Finding the thickness of a film with (110) faces that gives NaAlAsI (Fmmm) a chosen band gap

For NaAlAsI (Fmmm), the task is to find the thickness of a film with (110) faces at which the band gap equals 0.708 eV to within 0.006 eV. The runs below are PBE calculations done in GPAW. The set of allowed settings is limited to 5.9, 8.8, 11.7 and 14.7 Å.

We start at 14.7 Å. This gives 0.593 eV. The first run used a setting at one end of the range, and its value came out too low. Only settings on one side remain, so the next run uses 8.8 Å. It gives 0.657 eV. The last step went the right way but not far enough. The next run goes further, to 5.9 Å, and gives 0.707 eV. This is within the tolerance, so the search ends after three runs.